This search looks for a crystal among 10 crystals that contain chlorine whose effective electron mass comes to 0.38 mₑ, to within 0.03 mₑ. Each is calculated in turn with PBE in SIESTA.

For each candidate, band gap is already known from earlier calculations:

```json
[
  {"candidate": "Cs2BrClO6 (Cm)", "band gap (eV)": 3.71},
  {"candidate": "NaLiH4Cl2O2 (Cmcm)", "band gap (eV)": 5.33},
  {"candidate": "Tl3Br2Cl (P-6m2)", "band gap (eV)": 2.24},
  {"candidate": "Mn2PCl (R-3m)", "band gap (eV)": 0.91},
  {"candidate": "LiInTl2Cl6 (P-3m1)", "band gap (eV)": 3.49},
  {"candidate": "NaCuBrCl (R3m)", "band gap (eV)": 1.48},
  {"candidate": "Na2BrClO6 (Cm)", "band gap (eV)": 3.36},
  {"candidate": "K2BrClO6 (Cm)", "band gap (eV)": 3.56},
  {"candidate": "Rb2BrClO6 (Cm)", "band gap (eV)": 3.62},
  {"candidate": "Bi2Sb2PClO4 (Cm)", "band gap (eV)": 0.80}
]
```

Earlier results on crystals that contain chlorine show a trend: where band gap is larger, effective electron mass is mostly larger. Candidates are chosen with this in mind. First candidate: Mn2PCl. Effective electron mass: 0.83 mₑ. Result too high. Next candidate Bi2Sb2PClO4, band gap 0.80 eV, smaller than before. Result 0.36 mₑ. Match found after two runs: this is the crystal that was sought.